Target: shear modulus of Mg2Ge (antifluorite) equal to 43.29 GPa (tolerance 0.40 GPa). Varied: share of Ge replaced by Si. Method: PET-OMat-S, UPET. Calculations are available only at 0, 25, 50, 75 and 100 %.

A first calculation at 100 % gives 45.83 GPa.

After the first run, at a boundary setting, the value exceeded the target. The search continues on the one remaining side with 50 %, which yields 43.02 GPa.

This is within the tolerance, and the search ends.

The interpolated setting for exactly 43.29 GPa is about 54.8 %.